We want to find the biaxial strain in the (001) plane at which Cs2Sn2I3Br3 (Pmmm) has a minimum direct gap of 0.57 eV, give or take 0.02 eV. To find it, we run PBE in VASP. Runs exist for -1.5, -0.75, 0, +0.75 and +1.5 %. Those are the only settings we can pick from.

Starting at 0 %, the result is 0.42 eV.

That's under the target, and a single run doesn't show the direction. So we try +1.5 %, and that gives 0.57 eV.

That meets the target of 0.57 eV within the tolerance. The search took two runs in total.